For FeCoNi (I4mm), the pressure is sought at which the density equals 9.22 g/cm³ to within 0.04 g/cm³. The density is calculated with MACE-MPA-0 using MACE 0.3.16. Only the settings 0, 4, 8, 12 and 16 GPa were available for the calculations.

At 4 GPa, the result was 8.70 g/cm³. Since the value so far is too low and pressure raises the density, the search continued with 8 GPa. This run gave 8.88 g/cm³. A linear estimate from the last two results places the target near 15.6 GPa. The run at 16 GPa, the closest setting available, gave 9.21 g/cm³. The target is thus met within the tolerance, and the search concludes.

For reference, all runs are collected in the following table in chronological order.

| pressure (GPa) | density (g/cm³) |
|---|---|
| 4 | 8.70 |
| 8 | 8.88 |
| 16 | 9.21 |